# Search over share of Rh replaced by Ru for a target bulk modulus in Rh (fcc)

At which share of Rh replaced by Ru does the bulk modulus of Rh (fcc) come to 296.0 GPa, within 2.0 GPa? This is determined by calculations with PBEsol in Quantum ESPRESSO 7.5. The search is confined to 0, 25, 50, 75 and 100 %, since runs are possible at these settings only.

Run 1 at 75 %: 333.4 GPa. The result lies above the target. A second run at 50 % is made to find the direction and yields 323.0 GPa. Correct direction, insufficient step. Continuing to 25 % gives 309.8 GPa. Not far enough yet. At 0 %, further along, the value is 297.4 GPa. This is within tolerance of the target, and the search ends.